Our aim is a lattice parameter a of 3.96 Å for Pt (fcc), within 0.01 Å. The setting to vary is the pressure, and each run is a SevenNet-0 calculation in SevenNet. Runs can be done at 0, 5, 10 and 20 GPa, but not at any setting in between or beyond.

We start at 0 GPa and get 3.98 Å.

The current result is too high. Given that pressure usually shortens the lattice parameters, the setting 5 GPa is the sensible next step, and it yields 3.95 Å.

That falls close enough to 3.96 Å, and the search is done.